We seek the share of In replaced by Ga at which InAs (rock salt) has a Poisson's ratio of 0.3061. A deviation of 0.0010 is accepted. The Poisson's ratio is calculated with MACE-MPA-0, using MACE 0.3.16. Runs are possible at 0, 25, 50, 75 and 100 %, and at no other setting.

We begin at 0 %. The result is 0.3140. The value from the first run is too high. That run used the outermost setting, so nothing lies further in that direction. We therefore turn to 50 %, and obtain 0.3065. This is within the tolerance. No further run is needed.